### Finding a target density among crystals that contain selenium

We look for a density of 6.25 g/cm³, within 0.06 g/cm³, among 10 crystals that contain selenium. Each candidate is calculated separately. The method is LDA, the program CP2K 2026.2.

For each candidate we already know the mean atomic mass:

| candidate | mean atomic mass (u) |
|---|---|
| Cu3AsSe2S2 (Cmm2) | 60.95 |
| Mn2SeS (P4mm) | 55.23 |
| Cu3AsSe4 (P-43m) | 72.68 |
| MgAg2SiSe4 (I-42m) | 73.00 |
| ZnSn5Se6 (Cmm2) | 94.40 |
| Zn4Se3S (P4/mmm) | 66.31 |
| Sn3Se2S (Cmmm) | 91.02 |
| GeSeS (I2_12_12_1) | 61.22 |
| Bi2Sb6Te6SeS5 (Pm) | 107.67 |
| Bi2Te2Se (R-3m) | 150.43 |

We choose the next candidate with a rule from earlier results. For crystals that contain selenium, the density is mostly higher when the mean atomic mass is higher.

1. We start with Bi2Te2Se. The result is 8.01 g/cm³.
2. This is too high. So we pick a crystal with a lower mean atomic mass: ZnSn5Se6, with 94.40 u. It gives 6.22 g/cm³.

It is within the tolerance, so the search ends with this crystal.